**Matching a required effective electron mass within a set of crystals that contain germanium**

Among 13 crystals that contain germanium, a crystal with an effective electron mass of 0.220 mₑ (tolerance 0.020 mₑ) was sought. Each candidate was calculated in turn with rSCAN in VASP 6.6.1.

Values of band gap for all candidates, taken from previous calculations, were as follows.

| candidate | band gap (eV) |
|---|---|
| TaAlGe2O6 (P4/mmm) | 1.6 |
| SiGeO4 (P2_1) | 5.2 |
| Si2GeSnO8 (P1) | 3.7 |
| Hf2GeSnO8 (Cmm2) | 3.2 |
| Si3Ge2SnN8 (C2) | 2.8 |
| SiGeO4 (C2) | 4.6 |
| CdGeO3 (R-3c) | 1.8 |
| Si2GeSnO8 (Pmmm) | 3.2 |
| HfGeO4 (I-4m2) | 3.7 |
| Si3GeO8 (C2/m) | 4.8 |
| KAlGeO4 (P31c) | 4.4 |
| GeO2 (R32) | 4.1 |
| Si3Ge7 (R3m) | 0.7 |

Earlier results for crystals that contain germanium showed that those with a larger band gap mostly had a larger effective electron mass. This trend was used to choose the next candidate.

KAlGeO4 was calculated first. Its effective electron mass came out at 0.467 mₑ.

Since the value exceeded the target, CdGeO3 was chosen for its smaller band gap of 1.8 eV. The result was 0.209 mₑ.

The requirement was met, and no further crystals were examined.